# Which share of Ge replaced by Sn gives the lattice parameter a we want for Si2Ge (I-4m2)

For Si2Ge (I-4m2) we search for the share of Ge replaced by Sn that gives a lattice parameter a of 3.95 Å within 0.01 Å. Each run is an r2SCAN calculation in VASP. Only 0, 25, 50, 75 and 100 % are available as settings for a run.

At 50 % the result is 4.00 Å. We are above the target and do not yet know which way to move. So the next run is at 25 %, which gives 3.95 Å. This is within the tolerance, and the search is complete after two runs.